**Finding the thickness of a film with (010) faces that gives WSiGe (Cmmm) the wanted density of states near the Fermi level**

The density of states near the Fermi level of WSiGe (Cmmm) depends on the thickness of a film with (010) faces. Target: 0.492 states/eV per atom, tolerance 0.004 states/eV per atom. Each run is a PBE calculation in VASP 6.6.1. We can run at 4, 8.1, 12.1 and 16.2 Å and at no other setting.

At 4 Å, the first calculation gives 1.026 states/eV per atom. The first run used a setting at the end of the range. Its result was too high. Only settings on one side remain. The next run uses 12.1 Å. It gives 0.483 states/eV per atom.

The target lies between the results at 4 Å and 12.1 Å. Next is 8.1 Å, between them. It gives 0.493 states/eV per atom. The target was 0.492 states/eV per atom. This result is within the tolerance, so the search stops.